## Crystals that contain tungsten: locating a target formation energy

The target is a formation energy of −0.7446 eV/atom, within 0.0900 eV/atom, among 15 crystals that contain tungsten. Each candidate is calculated in turn with LDA, using VASP. The table lists the mean nearest-neighbour distance for each candidate, known from earlier calculations.

```
candidate         mean nearest-neighbour distance (Å)
Ta3NbW4 (Pmmm)                                 2.7465
TiAlWC (P-6m2)                                 2.2542
WMo3N4 (P-3m1)                                 2.1417
CoW (P4/mmm)                                   2.5914
CsRb3WSeO6 (P3)                                2.1088
Ti3WN4 (P-3m1)                                 2.1152
Ti3WO8 (Cm)                                    1.9108
Al5W (P6_322)                                  2.7215
WSi2 (fluorite)                                2.5184
CuW (P4/mmm)                                   2.5939
TaIr2WO8 (Cmm2)                                1.9508
WMoN2 (Pnnm)                                   2.1550
MnCoNiW (Fmmm)                                 2.4146
Nb5WMo4 (P4/mmm)                               2.7514
NbWMo2 (P2/m)                                  2.7190
```

In earlier results for crystals that contain tungsten, crystals whose mean nearest-neighbour distance is larger mostly had a higher formation energy. The search follows this rule within the family.

1. The search opens with NbWMo2, whose formation energy comes out as −0.0610 eV/atom.
2. With the result too high, WSi2 is chosen for its smaller mean nearest-neighbour distance of 2.5184 Å. It returns 0.4751 eV/atom.
3. WSi2 does not follow the rule of thumb: its result lies further from the target. The mean nearest-neighbour distance is only part of the picture. With the result too high, WMoN2 is chosen for its smaller mean nearest-neighbour distance of 2.1550 Å. It returns −0.7484 eV/atom.

That value meets the target of −0.7446 eV/atom, so this crystal is the one looked for.